At which pressure does the volume per atom of ZnCu2GeSe4 (I-42m) come to 21.72 Å³, within 0.10 Å³? This is answered by PBE calculations carried out in GPAW. Calculations can be carried out only at 0, 2, 4 and 6 GPa.

Starting at 4 GPa, the result is 21.38 Å³.
It is known that pressure lowers the volume per atom. With the current value too low, 0 GPa was therefore chosen next, and 22.66 Å³ was obtained.
From a straight line through the last two results, the target is expected at about 2.9 GPa. The run at 2 GPa, the nearest possible, gives 21.97 Å³.
No setting meets the target. The target of 21.72 Å³ lies between the results for the neighbouring settings 2 GPa and 4 GPa, but neither result is within the tolerance. The closest is 2 GPa, with 21.97 Å³. A straight-line interpolation between the two reaches the target at about 2.8 GPa.